**Target mean nearest-neighbour distance of MnNi2Sn (Heusler) via control of biaxial strain in the (111) plane**

The question is at which biaxial strain in the (111) plane the mean nearest-neighbour distance of MnNi2Sn (Heusler) equals 2.574 Å, to within 0.003 Å. It is answered by MACE-MPA-0 calculations carried out in MACE. Runs are available only at the following settings: -2.25, -1.5, -0.75 and 0 %.

At 0 %, the calculated value is 2.627 Å. As stretching a crystal usually moves its atoms apart, a value that is too high indicates on which side to continue. The next run uses -1.5 % and yields 2.593 Å. A straight line through the last two runs reaches the target at about -2.34 %. The nearest available setting is -2.25 %, which gives 2.576 Å. This is within the tolerance, and the search ends.

Runs, in chronological order:

```
strain (%),mean nearest-neighbour distance (Å)
0,2.627
-1.5,2.593
-2.25,2.576
```